# Finding the right share of Be replaced by Al for a chosen lattice parameter a in BeNi (CsCl type)

At which share of Be replaced by Al does the lattice parameter a of BeNi (CsCl type) reach 3.758 Å, to within 0.030 Å? Calculations with PBE in VASP 6.6.1 can answer that. The calculations can only be run at a fixed set of settings: 0, 33.3, 66.7 and 100 %.

Starting at 100 %, the calculation gives 4.091 Å. With the first run at a limit of the range and its value too high, the remaining candidates all lie on one side. Trying 33.3 % next gives 3.838 Å. By a linear estimate from the last two runs, the target lies near 12 %. The run at 0 %, the nearest setting available, gives 3.693 Å. Neither 0 % nor 33.3 % lands within the tolerance, although these neighbouring settings give results on either side of 3.758 Å. The nearer one is 0 %, with 3.693 Å. Interpolating in a straight line, the target would be reached at about 15 %.